The question for TaPbSe2 (P-6m2) is at which strain along [11-20] under uniaxial stress its mean nearest-neighbour distance reaches 2.667 Å, within 0.001 Å. We are answering it with LDA calculations in VASP. Only -3, -2, -1 and 0 % are open to us as settings for the runs.

First up is the run at 0 %, which gives 2.670 Å.

Our current value is too high, and stretching a crystal usually moves its atoms apart. That tells us which side to search, so the next setting was −2 %, giving 2.663 Å.

Drawing a straight line through the last two results puts the target near −0.9 %. We ran the closest available setting, −1 %, and got 2.666 Å.

This meets the target of 2.667 Å within the tolerance, and the search is finished.